**Effect of share of Tl replaced by Ag on the lattice parameter a of MgTl (CsCl type), with a target value in view**

Using PBEsol in VASP, I look for the share of Tl replaced by Ag at which MgTl (CsCl type) reaches a lattice parameter a of 3.62 Å, within 0.02 Å. Runs are available at 0, 25, 75 and 100 % and at no other settings.

Run one, at 75 %: 3.36 Å. The value falls short of the target. With only one run I cannot tell which way to go, so I try 100 %, which gives 3.28 Å. The last step went the wrong way, so I try 25 %, on the other side. It gives 3.52 Å. That moved toward the target without reaching it. The next run is further on, at 0 %, and gives 3.62 Å. This result lies within the tolerance of the target, and I stop after four runs.